The question is which of 10 crystals of space group P3m1 has a transverse speed of sound of 2.735 km/s, within 0.100 km/s. The transverse speed of sound is calculated one candidate at a time with PET-MAD-S 1.6 in UPET 0.3.1.

The candidates and their volumes per atom, known from earlier calculations, are shown in the table below.

```
candidate,volume per atom (Å³)
HfTiCN,10.964
YGaN2,14.864
Zn4SeS3,20.361
NbSi3Ge2C2,16.161
Nb2Mo2CN3,10.575
Y3Al2InN6,15.060
MgZn5Te5S,27.768
CdCuS2,20.989
Al6AsP5,20.908
Al2PN,14.898
```

For crystals of space group P3m1, earlier results link the volume per atom and the transverse speed of sound. Where the volume per atom is larger, the transverse speed of sound is mostly lower. This guides the selection.

The search begins with Nb2Mo2CN3, which gives a transverse speed of sound of 4.644 km/s. Too high, so we move to a larger volume per atom. The candidate is Zn4SeS3, at 20.361 Å³. The calculation yields 2.707 km/s. This crystal meets the requirement. The search ends after two runs.